The question was at which pressure the lattice parameter c of LaNbSe4 (P-4m2) reaches 6.98 Å, within 0.01 Å. I answered it with PBEsol calculations in GPAW 26.7.0. For the setting itself, the options are limited to 0, 1.5, 3 and 4.5 GPa.

I started at 0 GPa, which gave 7.08 Å. With the current value too high, and given that pressure usually shortens the lattice parameters, the sensible next step was 3 GPa. It produced 6.98 Å. With that, the target of 6.98 Å is met within the tolerance, and the search is done.